To locate the biaxial strain in the (001) plane that brings the band gap of SiGe5N8 (I-4) to 2.215 eV (tolerance 0.010 eV), we carried out a series of PBE calculations with VASP. These calculations were performed on structures relaxed earlier with PBEsol. Calculations are available only at the following settings: -0.75, 0, +0.75 and +1.5 %.

We began at 0 %, which yields 2.127 eV. As the result lies below the target and a single run does not indicate which way to proceed, we tried -0.75 %, which gives 2.208 eV. The tolerance is thus satisfied, and the search terminates after two runs.